## Search for the thickness of a film with (11-20) faces that gives InN (wurtzite) a target electron affinity

The search concerns InN (wurtzite): which thickness of a film with (11-20) faces gives an electron affinity of 4.173 eV, within 0.030 eV? It is carried out with RPBE in VASP. Relaxation of the structures was done earlier, with PBEsol, a different method. Runs can be performed at the following settings only: 3.5, 5.3, 7.1 and 8.8 Å.

At 8.8 Å, the first result is 4.701 eV. The result from the first run, made at one end of the settings, is too high. The search is thus confined to one side, and 7.1 Å follows. The value obtained is 4.584 eV. Progress was made in the right direction, but more is needed. A run at 5.3 Å gives 4.567 eV. The step went the right way and fell short, so 3.5 Å is tried next. It gives 4.157 eV. The target of 4.173 eV is met within the tolerance. The search is complete after four runs.